# Crystals of four elements screened for a target minimum direct gap

There are 11 crystals of four elements to choose from. We look for one with a minimum direct gap of 5.7 eV, within 0.1 eV. The minimum direct gap is calculated with r2SCAN+D4 in VASP, one candidate at a time. The structures used here come from an earlier relaxation with r2SCAN+D3(BJ).

For all candidates, the mean atomic mass is known in advance. It is listed below.

```
candidate,structure,mean atomic mass (u)
GaInSeS,Cm,74
Bi2Sb4Te8Se,Cm,134
MgGa2SiO6,P-6m2,29
Bi3SbTe4S2,Cm,132
BiSbTe2Se,C2/m,133
CuBiSeCl2,Cmcm,84
Na4SrTe2F2,P4/mmm,53
BiSb3Te5Se,Cm,129
GaInTeSe,R3m,98
AgBiPCl,R3m,96
BaP2H4O4,Ccce,24
```

We know something about crystals of four elements from earlier results. When their mean atomic mass rises, their minimum direct gap mostly falls. So a candidate with a higher mean atomic mass likely has a smaller minimum direct gap.

AgBiPCl is calculated first. Its minimum direct gap is 1.5 eV.

We are below the target. Next is BaP2H4O4, with a lower mean atomic mass of 24 u. Its result is 5.7 eV.

The result is close enough to the target. This crystal is the answer.